Finding the pressure that gives Cs2AuPtO6 (Fm-3m) a chosen density of states near the Fermi level

For Cs2AuPtO6 (Fm-3m), the task is to find the pressure at which the density of states near the Fermi level equals 1.08 states/eV per atom to within 0.01 states/eV per atom. The runs below are r2SCAN calculations done in VASP. Note the two steps: the structures were relaxed with PBE, and the properties were calculated afterwards with a different method. Calculations are available at 0, 5, 10, 15 and 20 GPa and at no other settings.

The first run, at 0 GPa, gives 1.23 states/eV per atom. The first run used a setting at one end of the range, and its value came out too high. Only settings on one side remain, so the next run uses 10 GPa. It gives 1.01 states/eV per atom. A linear estimate from the last two runs puts the target near 6.8 GPa. The nearest setting we can use is 5 GPa. It gives 1.08 states/eV per atom. With this result close enough to 1.08 states/eV per atom, the search ends after three runs.